The question is which of 12 films that contain iron has a net spin moment per atom of 0.890 μB, to within 0.080 μB. We answer it with PBEsol calculations in GPAW, one candidate at a time. We use crystal structures that were previously relaxed with PBE.

The following table gives the density of states near the Fermi level of each candidate as obtained in earlier calculations.

```
candidate         crystal structure                     film  DOS within 0.2 eV of the Fermi level (states/eV per atom)
Ga2FeCo3As2(001)                  –   9 Å, Fe at the surface                                                        0.9
Fe3Pt(111)                        –   9 Å, Fe at the surface                                                        1.2
Fe2NiO3(001)                      –  13 Å, Fe at the surface                                                        0.7
LiFeAs(100)                       –   8 Å, Li at the surface                                                        0.7
FeCo(110)                 CsCl type                   10.0 Å                                                        0.8
FeB(001)                       Pnma                    6.0 Å                                                        0.6
ZnFeNi2(110)                      –   8 Å, Fe at the surface                                                        0.7
FeCoB2(100)                  Pmn2_1                    4.5 Å                                                        0.7
Fe3Cu2(001)                       –   9 Å, Cu at the surface                                                        0.8
MnFe2Co(110)                   P4mm                    4.0 Å                                                        1.1
Hf2Fe3Co5(110)                    –  10 Å, Hf at the surface                                                        0.6
FeRh(110)                 CsCl type                   10.6 Å                                                        0.9
```

We rely on earlier results for films that contain iron, in which a higher density of states near the Fermi level mostly accompanies a larger net spin moment per atom, to select among the candidates.

For ZnFeNi2(110), the first candidate, we obtain a net spin moment per atom of 0.975 μB. Being above the target, this points to a crystal with a lower density of states near the Fermi level, and FeB(001), at 0.6 states/eV per atom, yields 0.886 μB. This crystal meets the requirement, and no further candidates need checking.